Using r2SCAN in GPAW, we determined the strain along [001] under uniaxial stress required for the effective hole mass of LuYSi2O7 (C2) to equal 2.39 mₑ within 0.02 mₑ. Runs are available at -1.6, -0.8, 0, +0.8 and +1.6 % and at no other settings.

At +1.6 %, the initial run gave a value of 2.80 mₑ.
An extreme setting was used for the first run, and its value exceeded the target. The remaining candidates therefore all lay to one side of it. Moving to +0.8 % gave 2.68 mₑ.
A linear estimate based on the last two runs places the target near -1.13 %. We therefore calculated at -0.8 %, the closest available setting, and obtained 2.47 mₑ.
A straight line through the last two points reaches the target at about -1.41 %. The nearest available setting is -1.6 %, which gave 2.38 mₑ.
The result is within the tolerance, and no further runs were needed. In total the search took four runs.

The table below lists all runs described above in the order in which they were carried out.

```
strain (%)	hole mass (mₑ)
1.6	2.80
0.8	2.68
-0.8	2.47
-1.6	2.38
```